### The strain along [0001] under uniaxial stress at which WMoSe4 (P-6m2) reaches a target band gap

The aim here is to find the strain along [0001] under uniaxial stress that gives WMoSe4 (P-6m2) a band gap of 1.05 eV within 0.01 eV. All calculations were done with TASK in GPAW. Prior to these calculations, the crystal structures were relaxed with PBE+D3(BJ). Only -2.25, -1.5, -0.75 and 0 % can be used as settings.

Starting at 0 %, I obtain 1.09 eV. First run: an extreme setting, and the value is too high. There is nothing further out in that direction, so the search moves the other way. −1.5 % gives 1.00 eV. Drawing a straight line through the two most recent results puts the target at roughly −0.67 %. The nearest setting I can use is −0.75 %. It gives 1.05 eV. That is close enough to the target of 1.05 eV, and no further runs were needed.